I search 12 crystals of three elements for a band gap of 0.985 eV ± 0.100 eV, calculating one candidate after another with PBE+D3 in VASP. The geometries come from an earlier relaxation with PBE.

The table shows the mean atomic mass, which is known for all candidates.

```
candidate	structure	mean atomic mass (u)
Ag2SnF6	P-31m	49.83
Si2SnC	R3m	46.72
Cd2SnO4	Pbam	58.22
GaIn5Sb6	Cm	114.53
SiGeO4	P2_1/c	27.45
ZnSnO3	P2/c	46.42
SiGeO4	Fmmm	27.45
Ca2In2O5	Ima2	43.31
GeSnO4	Cmmm	42.56
MgZn5O6	P-4m2	37.27
LiInSe2	Pna2_1	69.93
CuAu3Sn4	P-3m1	141.16
```

Guide for the choice: in earlier results for crystals of three elements, crystals with a higher mean atomic mass have mostly had a smaller band gap. The search begins with Cd2SnO4, with a band gap of 0.431 eV. The result is below the target. Next is GeSnO4, whose mean atomic mass is lower at 42.56 u. It gives 0.654 eV. Since the value falls short, I move to a lower mean atomic mass and choose SiGeO4 (P2_1/c) (27.45 u). The result is 2.673 eV. From a straight line through the two latest results, the target lies near a mean atomic mass of 40.08 u. MgZn5O6, with 37.27 u, is closest and gives 0.939 eV. The result is close enough to 0.985 eV. I take this crystal as the answer.